This entry seeks the biaxial strain in the (0001) plane at which Li2ZrF6 (P-31m) has an energy above the undeformed crystal of 0.40 meV/atom. A deviation of 0.08 meV/atom is accepted. The runs use SCAN in GPAW. Each run must use one of the settings -1, -0.5, +0.5 and +1 %.

The first run, at -1 %, gives 1.23 meV/atom. The first setting tried was the outermost one available. The value it produced was too high. Only one direction is left open. The next run uses +0.5 % and returns -0.10 meV/atom.

The target falls between the runs at -1 % and +0.5 %. The next run is placed at -0.5 %. The result is 0.44 meV/atom. This lies within the tolerance, and the search ends.

The runs are summarized below. The rows follow the sequence of calculations.

| strain (%) | energy above the undeformed crystal (meV/atom) |
|---|---|
| -1 | 1.23 |
| 0.5 | -0.10 |
| -0.5 | 0.44 |